### Matching a wanted volume per atom within crystals that contain silicon

We search 12 crystals that contain silicon for a volume per atom of 22.75 Å³, within 0.50 Å³, running GFN1-xTB in tblite 0.8.0 on a single candidate at each step.

Below, each candidate appears with its known mean atomic mass.

| candidate | mean atomic mass (u) |
|---|---|
| Si2Ge9Sn (P3m1) | 69.05 |
| Si9Ge5 (Cm) | 43.99 |
| Si4GeSnN8 (P1) | 29.70 |
| Si2Ge7Sn3 (Cm) | 76.73 |
| ZrTa2Si9C12 (P31m) | 35.42 |
| Si2GeSn (P3m1) | 61.88 |
| Si6GeSn (Pm) | 44.98 |
| Si4Ge7Sn5 (P3m1) | 75.89 |
| Si5Ge10Sn (Imm2) | 61.59 |
| Si7Sn3 (R3m) | 55.27 |
| Si2Ge5Sn (P-42m) | 67.25 |
| SiGe4 (C2/m) | 63.72 |

Earlier results for crystals that contain silicon show that those with a higher mean atomic mass mostly have a larger volume per atom. This guides the choice of the next candidate.

First, we calculate Si4GeSnN8 and obtain 11.11 Å³. This is too low, so the next candidate has a higher mean atomic mass: SiGe4, at 63.72 u. It gives 23.85 Å³. We next calculate Si5Ge10Sn, whose mean atomic mass of 61.59 u lies nearest to the estimate of about 60.78 u from a straight line through the last two results. It gives 23.98 Å³. The value for Si5Ge10Sn departs from the target instead of approaching it, so the mean atomic mass alone does not guide the search reliably. Further candidates follow. To bring the result down toward the target, we choose a lower mean atomic mass: Si6GeSn with 44.98 u, giving 23.25 Å³. With this result, the crystal matches the target, and the search finishes.